We want to find the biaxial strain in the (0001) plane at which Mg2CdHg3O6 (R3) has a minimum direct gap of 0.701 eV, to within 0.004 eV. The calculations are done with HSE06+D3(BJ) in the unnamed plane-wave code. All structures come from a preceding relaxation carried out with PBEsol. For this question, only the settings -1, 0, +1 and +2 % are open to us in the runs.

We start at 0 % and obtain 0.725 eV.

The value is above the target. A single run does not show the direction, so we try +1 % next and obtain 0.699 eV. This lies within the tolerance around the target of 0.701 eV, so the search ends after two runs.